Finding the share of Zn replaced by Hg that gives ZnS (zinc blende) a chosen density

For ZnS (zinc blende), we look for the share of Zn replaced by Hg that gives a density of 5.26 g/cm³, to within 0.20 g/cm³. Each run is a PBEsol calculation in VASP. Only the settings 0, 25, 50, 75 and 100 % are open to calculation, and no values in between can be tried.

We begin at 100 % and obtain 7.57 g/cm³. Starting at an end of the range gave a value that was too high. That leaves a single direction to search in, and the next choice is 75 %. It yields 6.95 g/cm³. The last two points, joined by a straight line, reach the target at about 7 %. At 0 %, the nearest setting, the result is 4.21 g/cm³. A straight line through the last two runs reaches the target at about 29 %. The nearest setting available is 25 %, which gives 5.27 g/cm³. The run at 25 %, with 5.27 g/cm³, meets the target, and we stop after four runs.